Using PBE in the unnamed plane-wave code, I searched for the biaxial strain in the (0001) plane at which the density of Al4GaAs4P (R3m) equals 3.62 g/cm³, within a tolerance of 0.01 g/cm³. Only the settings -2, -1, 0, +1 and +2 % can be run, and no values in between.

At 0 %, the first calculation gave 3.67 g/cm³. With the result too high, I relied on the fact that stretching a crystal usually lowers its density. That points towards +1 %, which gave 3.62 g/cm³. As this is within the tolerance, no further runs were needed. The search took two runs in total.